Which of the 10 crystals of two elements has an electron mean free path at 300 K within 0.90 nm of 4.12 nm? I calculated the candidates in turn with PBEsol, using the unnamed plane-wave code.

For each candidate, the Drude plasma energy from earlier calculations is as follows.

| candidate | structure | Drude plasma energy (eV) |
|---|---|---|
| CuIr | Pmmn | 5.24 |
| GaCo | CsCl type | 4.24 |
| Al4Ag | I4/m | 9.47 |
| OsO2 | rutile | 3.43 |
| CuAu3 | Cu3Au type | 6.89 |
| CuW3 | Cu3Au type | 6.57 |
| Ta2Mo3 | R-3m | 6.57 |
| CuAg | WC type | 8.56 |
| MgSc | CsCl type | 4.29 |
| TiIn | Pmma | 3.42 |

Earlier results for crystals of two elements show that those with a higher Drude plasma energy mostly also have a longer electron mean free path at 300 K, and this is used to guide the choice of candidates.

The calculation for CuIr, the first candidate, gives 5.46 nm. Since the result is above the target, I chose a crystal with a lower Drude plasma energy, namely MgSc (4.29 eV), which gave 4.21 nm. This is the crystal in question, and the search ends after two runs.